The task is to find, among 10 films that contain aluminium, a crystal whose ionisation energy is 5.37 eV within 0.04 eV. Each candidate is calculated in turn with PBE, using VASP.

From earlier calculations, the candidates have the following band gaps:

| candidate | crystal structure | film | band gap (eV) |
|---|---|---|---|
| Al2InAs2P(100) | Imm2 | 6.1 Å | 0.5 |
| NaLiAl2S4(11-20) | P3m1 | 3.8 Å | 3.1 |
| Lu2Sc4Al3N9(10-10) | – | 8 Å, Lu at the surface | 0.5 |
| Al2Ga3As5(100) | Imm2 | 4.1 Å | 1.7 |
| AlGaSbAs(11-20) | P3m1 | 10.6 Å | 0.9 |
| Al3Ga3Sb3As2P(10-10) | P31m | 18.8 Å | 0.5 |
| HfAl2CdO6(11-20) | P-3m1 | 6.8 Å | 2.2 |
| Al5Ga5Sb4As6(11-20) | – | 10 Å, Sb at the surface | 0.4 |
| Al4SbAsP2(11-20) | R3m | 10.1 Å | 0.5 |
| Al2GaAsP2(010) | Imm2 | 11.8 Å | 1.1 |

For films that contain aluminium, earlier results link band gap and ionisation energy: where the band gap is larger, the ionisation energy is mostly higher. This trend guides the choice.

The first candidate is Al5Ga5Sb4As6(11-20), with an ionisation energy of 4.60 eV. Too low, so we move to a larger band gap. For Al2GaAsP2(010), with 1.1 eV, the result is 5.30 eV. The value falls short of the target. A crystal with a larger band gap is next, Al2Ga3As5(100) with 1.7 eV, and it gives 5.39 eV. This crystal is the one sought, and the search ends.